**Finding a crystal of the required bulk modulus among crystals of four elements**

Which of these 8 crystals of four elements comes to a bulk modulus of 88 GPa within 4 GPa? Candidates are taken one at a time, with PBEsol+D3(BJ)-ATM calculations in the unnamed plane-wave code.

Earlier calculations give the following values of volume per atom for the candidates.

| candidate | volume per atom (Å³) |
|---|---|
| Ga3InSbP3 (R3m) | 22.7 |
| AlGaIn2O6 (P-6m2) | 11.1 |
| GaIn3SbP3 (R3m) | 25.4 |
| KLaHf2O6 (P4/mmm) | 13.5 |
| AlGaIn2Se6 (P-6m2) | 23.6 |
| AlGaIn2S6 (P-6m2) | 20.2 |
| Ga2In2SbP3 (Cmm2) | 24.0 |
| WMoSe2S2 (P-6m2) | 17.7 |

Earlier results for crystals of four elements show that those with a larger volume per atom mostly have a lower bulk modulus, which guides the choice here.

We begin with AlGaIn2Se6. Its bulk modulus is calculated as 70 GPa. As the result is below the target, the next candidate should have a smaller volume per atom. AlGaIn2S6, at 20.2 Å³, comes out at 88 GPa. This crystal meets the target of 88 GPa, so no further candidates need checking.